## Matching a set bulk modulus among crystals that contain copper

Among 16 crystals that contain copper, the search looks for a bulk modulus of 76.49 GPa, within 4.00 GPa. Each candidate is calculated in turn with PET-MAD-S 1.6 in UPET 0.3.1. The volume per atom of each candidate, known from earlier calculations:

| candidate | volume per atom (Å³) |
|---|---|
| BeCuN (P2_1/c) | 9.95 |
| CdCu2SnTe4 (Aem2) | 30.45 |
| GaIn2Cu3Se3S3 (P31m) | 22.14 |
| Cu2HgSiTe3Se (Cc) | 27.00 |
| AlCu2Ag (P3m1) | 13.64 |
| Al3Cu4Ag3 (P3m1) | 14.48 |
| BaCu2AsP (I4mm) | 19.98 |
| AlInCu2SeS3 (P1) | 20.51 |
| CaZn3Cu2 (P6/mmm) | 16.00 |
| Al5Cu (I4/mcm) | 15.95 |
| MgCuHg (Imma) | 17.74 |
| Al3CuIrMo3 (P3m1) | 15.61 |
| Cu2ICl (P3m1) | 23.29 |
| LaAl8Cu4 (I4/mmm) | 15.46 |
| Cu4GeSnTe6 (Cm) | 27.80 |
| CuGeAsSe (R3m) | 21.88 |

Guide for crystals that contain copper, from earlier results: a larger volume per atom mostly comes with a lower bulk modulus.

The first candidate is Al5Cu. Its bulk modulus comes out at 92.42 GPa. Too high, so next is MgCuHg, with its larger volume per atom (17.74 Å³). It comes out at 79.92 GPa. The match to 76.49 GPa identifies this crystal as the one sought. Two runs were made in all.